Calculations with LDA in CP2K 2026.2 are made for one candidate after another, to find which of 10 crystals that contain gallium has a band gap of 1.0 eV within 0.1 eV.

From earlier calculations, the candidates have the following values of mean nearest-neighbour distance.

\begin{tabular}{lrr}
\hline
candidate & structure & mean nearest-neighbour distance (Å) \\
\hline
GaIn3Sb2As2 & Fmm2 & 2.578 \\
GaMoAs & I4mm & 2.632 \\
GaIn2Te3 & C2/m & 2.979 \\
AlGa2BP4 & R3m & 2.191 \\
Al2Ga4SbAs2P3 & Cm & 2.383 \\
GaSb2As3 & P3m1 & 2.565 \\
AlGaS3 & R3c & 2.356 \\
GaIn3Cu4O8 & C2/m & 1.892 \\
Ga2AsP & P-4m2 & 2.372 \\
GaInTl2Se4 & I-42m & 2.667 \\
\hline
\end{tabular}

Earlier results for crystals that contain gallium show that those with a larger mean nearest-neighbour distance mostly have a smaller band gap. This guides the choice of candidates. For the first candidate, GaInTl2Se4, the band gap is found to be 0.2 eV. The result falls short of the target, so the search turns to a smaller mean nearest-neighbour distance. With AlGa2BP4, whose mean nearest-neighbour distance is 2.191 Å, the value is 0.9 eV. The crystal therefore meets the requirement, and the search stops after two runs.